Looking for a crystal with a chosen effective hole mass among crystals that contain calcium

The question here was which of the 15 crystals that contain calcium reaches an effective hole mass of 0.96 mₑ to within 0.07 mₑ. I used r2SCAN in GPAW 26.7.0 and calculated the candidates one after the other.

The following table shows the band gap of the candidates, as known from earlier calculations.

| candidate | band gap (eV) |
|---|---|
| CaMgMn3O8 (Cm) | 1.975 |
| CsCa4AsO3 (P-6m2) | 1.843 |
| CaTe2 (Pa-3) | 2.052 |
| Ca2ZrSnS6 (P2_1/c) | 1.012 |
| Ca3SiS (Imma) | 0.874 |
| Ca4As2Se (P-6m2) | 0.380 |
| Ca4Sb2O (I4/mmm) | 1.302 |
| Sr2CaAsBr3 (P4/mmm) | 1.821 |
| Ca3MgSe4 (Pm-3m) | 1.858 |
| CaMgHN (I-4m2) | 1.826 |
| Ca2ZrHfO6 (Fm-3m) | 4.070 |
| SrCa2AsBr3 (P4/mmm) | 1.733 |
| CaAl2C2 (P-3m1) | 1.157 |
| Ba2CaB2O6 (R-3m) | 4.982 |
| CsCaBr3 (cubic perovskite) | 5.195 |

Since earlier results for crystals that contain calcium show that a larger band gap mostly means a larger effective hole mass, I used the band gap to decide where to look next.

1. For CaMgMn3O8, the first candidate, I got an effective hole mass of 5.21 mₑ.
2. Because the result was too high, I looked for a smaller band gap and chose Ca4As2Se at 0.380 eV. I got 0.99 mₑ.

That meets the target of 0.96 mₑ within the tolerance, so this is the crystal I wanted, found after two runs.